Screening crystals of space group R3m that contain carbon by lattice parameter a

The task is to find, among 10 crystals of space group R3m that contain carbon, a crystal whose lattice parameter a is 2.982 Å within 0.030 Å. The calculations use rev-vdW-DF2 in VASP. They are done one candidate at a time.

The candidates and their known mean atomic mass:

| candidate | mean atomic mass (u) |
|---|---|
| Si5Ge3Sn2C4 | 45.98 |
| TiPbSeC | 86.51 |
| Si3Ge2C5 | 28.96 |
| HfSiSnC | 84.32 |
| Si3SnPbC3 | 55.77 |
| SnPbCS | 92.50 |
| PtSi4SnC4 | 47.42 |
| Ti2Si3C5 | 24.00 |
| TiNbCN | 41.70 |
| GePbSeC | 92.70 |

For crystals of space group R3m that contain carbon, mean atomic mass and lattice parameter a tend to rise together. A higher mean atomic mass mostly means a larger lattice parameter a. This trend steers the search.

Starting with SnPbCS, we obtain 3.671 Å. Above the target, so we move to a lower mean atomic mass. Ti2Si3C5 (24.00 u) yields 2.981 Å. This is the crystal we wanted. No further candidates are needed.